## Solving for shear strain ε_xy at a prescribed energy above the undeformed crystal of CdTe (zinc blende)

For CdTe (zinc blende), which shear strain ε_xy gives an energy above the undeformed crystal of 2.5 meV/atom within 0.2 meV/atom? Calculations with r2SCAN in the unnamed code decide. The admissible settings are +0.29, +0.57, +0.86, +1.14, +1.43, +1.71 and +2 %, and no others.

Starting at +1.14 %: 1.1 meV/atom. The value is too low. Given that the energy rises as the crystal is deformed further, the appropriate next setting is +1.43 %. The run with +1.43 % gives 1.8 meV/atom. Continuing in the same direction, to +2 %: 3.5 meV/atom. Between +1.43 % and +2 % the result crosses the target. Run at +1.71 %: 2.6 meV/atom. This is within the tolerance, and the search ends.

The following table gives every run above, in chronological order.

| strain (%) | energy above the undeformed crystal (meV/atom) |
|---|---|
| 1.14 | 1.1 |
| 1.43 | 1.8 |
| 2 | 3.5 |
| 1.71 | 2.6 |